Locating a crystal with a given minimum direct gap among crystals that contain sulfur

Using r2SCAN in GPAW 26.7.0, we calculate the minimum direct gap of 14 crystals that contain sulfur one at a time until one comes to 2.7 eV, within 0.1 eV. The candidates and their known mean atomic masses are as follows.

```
candidate,mean atomic mass (u)
Mg3HgTe2S2 (P3m1),74
Zn8TeSe3S4 (P3m1),63
Na3LiZn2S4 (Imm2),33
CaZn6CdS8 (P-42m),50
TiP2S6 (Fdd2),34
MgHg3S4 (Pm),94
Mg5ZnS6 (C2/m),32
Mg3TeSeS (P3m1),52
SnS2 (Fd-3m),61
Sr2SO5 (C2/m),36
Li2CdSnS4 (I-42m),47
YTaS4 (C2/c),66
MgSnPbS3 (P3m1),74
Y2SO2 (P-3m1),48
```

In earlier results for crystals that contain sulfur, candidates with a higher mean atomic mass have mostly had a smaller minimum direct gap, which points the search in a useful direction.

Our first choice is TiP2S6. Its minimum direct gap is 1.7 eV.

Since this falls short, we choose a candidate with a lower mean atomic mass, namely Mg5ZnS6 (32 u). Its result is 2.8 eV.

Since the result lies within the tolerance, this is the crystal sought and no further candidates need checking.